## Finding the pressure at which HfMoN2 (P-6m2) reaches a target lattice parameter a

The task is to bring the lattice parameter a of HfMoN2 (P-6m2) to 2.914 Å, within 0.002 Å, by changing the pressure. Each run is an r2SCAN calculation in VASP. The available settings are 0, 5, 10 and 15 GPa. Runs at any other setting are not possible.

We start at 0 GPa. The result is 2.947 Å. From physics we know that pressure usually shortens the lattice parameters. The current value is too high, so we move to 10 GPa. The result is 2.915 Å. The value matches 2.914 Å within the tolerance, and no further run is needed.